### Mean nearest-neighbour distance of CdSnO2 (Cm) as a function of share of Cd replaced by Zn

The aim is to set the share of Cd replaced by Zn so that CdSnO2 (Cm) reaches a mean nearest-neighbour distance of 2.099 Å, to within 0.004 Å. Calculations with SevenNet-l3i5+D3(BJ) in SevenNet are used for this. We can only run the calculations at 0, 33.3, 66.7 and 100 %.

To begin, we take 0 %. This yields 2.159 Å. Starting at an extreme setting gave a value that was too high. Only one direction is now open. The next run uses 33.3 % and returns 2.126 Å. A linear estimate from the last two points puts the target near 61 %. We run at 66.7 %, the closest setting on offer, and get 2.098 Å. The result falls within the tolerance. No further runs are needed.

The table below lists every run described above, in the order in which they were made.

| share replaced (%) | mean nearest-neighbour distance (Å) |
|---|---|
| 0 | 2.159 |
| 33.3 | 2.126 |
| 66.7 | 2.098 |